### Elastic constant C12 across crystals that contain sulfur: locating a match

One candidate at a time, CHGNet 0.3.0 calculations in the chgnet package give the elastic constant C12 of 10 crystals that contain sulfur until one reaches 43.0 GPa, within 3.0 GPa. For each candidate, earlier calculations have already given the volume per atom:

\begin{tabular}{lr}
\hline
candidate & volume per atom (Å³) \\
\hline
BaSnSO2 (P4/mmm) & 18.57 \\
ZnCu2GeS4 (I-42m) & 19.05 \\
ZnCd3S4 (P-43m) & 24.67 \\
Ni3GeS4O (P-6m2) & 15.38 \\
ZnS (rock salt) & 16.72 \\
Rb2S (antifluorite) & 39.82 \\
Mg2Cd3S5 (I-4m2) & 24.98 \\
Bi2SO2 (I4/mmm) & 18.17 \\
Ti3GeS4O (P-6m2) & 17.46 \\
MgS (wurtzite) & 23.14 \\
\hline
\end{tabular}

For crystals that contain sulfur, a larger volume per atom has mostly come with a lower elastic constant C12 in earlier results, and the choice uses this.

1. ZnCu2GeS4 comes first, with an elastic constant C12 of 62.4 GPa.
2. Above target, so ZnCd3S4 is chosen for its larger volume per atom of 24.67 Å³. It yields 47.9 GPa.
3. The last two points suggest, on a straight line, a volume per atom of about 26.57 Å³. With 24.98 Å³, Mg2Cd3S5 is the closest remaining choice, giving 42.7 GPa.

Done in three runs: this crystal is the one that was looked for.